This section finds the biaxial strain in the (001) plane that gives Zr2TaNbN4 (Pmm2) a density of 9.283 g/cm³, within 0.020 g/cm³. All runs used r2SCAN as implemented in VASP. Only -1, 0, +1 and +2 % are available as settings for the runs.

We started at 0 %. This gives 9.411 g/cm³. It is known that stretching a crystal usually lowers its density. The result so far was too high, so the next setting was +2 %. This gave 9.149 g/cm³. A straight line through the last two runs reaches the target at about +1.0 %. The nearest available setting is +1 %, which gives 9.280 g/cm³. This is within the tolerance, and the search ends.